A search was made among 11 crystals that contain carbon for a band gap of 2.38 eV, within 0.10 eV, with each candidate calculated in turn using PBE in GPAW 26.7.0 with local orbitals. The calculations used structures that had previously been relaxed with r2SCAN.

The candidates are listed below together with their mean atomic mass, which was known in advance.

```
candidate	mean atomic mass (u)
GeC (WC type)	42.3
GeC (zinc blende)	42.3
CaC2 (I4/mmm)	21.4
HfNbAlC (P-6m2)	77.6
Ge2C (P3m1)	52.4
SrC2 (I4/mmm)	37.2
Si2CO6 (C222)	18.2
GeC (Pm)	42.3
HfNbAlC (P-3m1)	77.6
GeC (wurtzite)	42.3
SiC (P6_3mc)	20.0
```

For crystals that contain carbon, previous results indicated that the mean atomic mass and the band gap mostly moved in opposite directions, those with a higher mean atomic mass having a smaller band gap. This informed the selection.

Starting with CaC2, the calculation gave 1.38 eV.

To raise the result, a candidate with a lower mean atomic mass was selected, namely Si2CO6 (18.2 u). It gave 6.25 eV.

To lower the result, a candidate with a higher mean atomic mass was selected, namely SiC (20.0 u). It gave 2.28 eV.

The value agreed with the target of 2.38 eV, so this crystal was taken as the one sought.